Screening crystals that contain phosphorus for a target estimated Vickers hardness

This workflow searches 14 crystals that contain phosphorus for an estimated Vickers hardness of 4.3 GPa, accepting results within 0.1 GPa. Each candidate is calculated in turn with PET-MAD-S 1.6 in UPET. The candidates and their formation energy, as found in earlier calculations, are as follows.

```
candidate          formation energy (eV/atom)
Al4GaP5 (I-4)                          -0.693
Ga3InSb2P2 (Fmm2)                      -0.277
In5As4P (Imm2)                         -0.377
Al2GaSbP2 (P3m1)                       -0.486
In3As2P (Imm2)                         -0.377
In4AsP3 (P3m1)                         -0.365
Ga7AsP6 (R3m)                          -0.505
AlGa3P4 (P-4m2)                        -0.575
AlGa5As3P3 (Pm)                        -0.504
In2AsP (Pm)                            -0.375
Al2GaAs2P (P1)                         -0.585
Ga4AsP3 (P-43m)                        -0.494
InBP2 (P3m1)                            0.062
GaIn3Sb3P (R3m)                        -0.228
```

Earlier results for crystals that contain phosphorus show that those with a higher formation energy mostly have a lower estimated Vickers hardness, and this guides the choice of the next candidate.

First, Al2GaAs2P is calculated, giving 6.3 GPa. The result lies above the target. We therefore move to a higher formation energy and try In4AsP3 (-0.365 eV/atom), which gives 4.3 GPa. The value is close enough to 4.3 GPa, so this is the crystal required.